## Finding the biaxial strain in the (100) plane that brings Co2NiSi6 (I4/mmm) to a chosen mean nearest-neighbour distance

At which biaxial strain in the (100) plane does the mean nearest-neighbour distance of Co2NiSi6 (I4/mmm) reach 2.3131 Å, within 0.0010 Å? Calculations with PBE in VASP 6.6.1 answer this. Each candidate setting must come from this list: -1, 0, +1 and +2 %.

At -1 %, the calculation returns 2.3004 Å. The current value is too low. It is known that stretching a crystal usually moves its atoms apart, so the search shifts to +1 % and finds 2.3183 Å. A linear estimate places the target around +0.4 %. We take the nearest setting, 0 %, and obtain 2.3132 Å. The value falls inside the tolerance around the target, which ends the search after three runs.

Here are all the runs, in the order they were made.

```
strain (%)  mean nearest-neighbour distance (Å)
-1                                       2.3004
1                                        2.3183
0                                        2.3132
```